At what strain along [010] under uniaxial stress does AlSb (Cmcm) reach a density of 5.45 g/cm³, to within 0.01 g/cm³? Calculations with PBEsol in the unnamed code can settle this. The choice is limited to -3, -1.5, 0, +1.5 and +3 %, so any answer has to be one of those.

I started at 0 %, which gives 5.39 g/cm³.

The value so far is too low. Since stretching a crystal usually lowers its density, the next setting to try is -1.5 %, and that gives 5.42 g/cm³.

From the last two results, a straight line hits the target at roughly -3.0 %. The nearest setting, -3 %, gives 5.45 g/cm³.

That meets the target within the tolerance, and the search ends here.